## Setting the volume per atom of Zr2HfTiN4 (Pmm2) through the choice of strain along [100] under uniaxial stress

Find the strain along [100] under uniaxial stress for which the volume per atom of Zr2HfTiN4 (Pmm2) is 11.37 Å³, to within 0.01 Å³. The volume per atom comes from PET-OMat-S calculations in UPET. The available settings are -1, 0, +1 and +2 %. There are no runs at any other setting.

At +1 %, the result is 11.50 Å³. Current value: too high. The physics says that stretching a crystal usually gives it more volume, so the next setting is 0 %, and it yields 11.43 Å³.

Draw a straight line through the last two points: it hits the target near −0.9 %. We take −1 %, the closest setting, and get 11.37 Å³. This lies within the tolerance of the target, and the search is done.